Calculations with PET-OMAD-S in UPET are used to find the biaxial strain in the (0001) plane at which the density of HfTiSi2C4 (P3m1) equals 5.685 g/cm³ to within 0.020 g/cm³. Within this work, runs are possible at -3, -1.5, 0, +1.5 and +3 % and at no other settings.

Starting at 0 %, the calculation gives 5.566 g/cm³. It is known that stretching a crystal usually lowers its density. With the present value too low, the next run therefore uses -3 %, which yields 5.809 g/cm³.

Linear estimation from the last two runs gives about -1.5 %. Of the available settings, -1.5 % lies nearest, and it yields 5.681 g/cm³. With this value inside the tolerance, the search is complete after three runs.